The aim is to find the share of Mo replaced by Nb at which the density of MoN (NiAs type) comes to 9.031 g/cm³, within 0.050 g/cm³, using PBEsol calculations in the unnamed code. The accessible settings are limited to 0, 33.3, 50, 83.3 and 100 %, and no intermediate values can be run.

At 83.3 %, the first run gives 8.519 g/cm³.
A second run at 33.3 % is needed, as the value is too low and one point does not show the direction. It gives 8.998 g/cm³.
The search is complete, since this value is within the tolerance.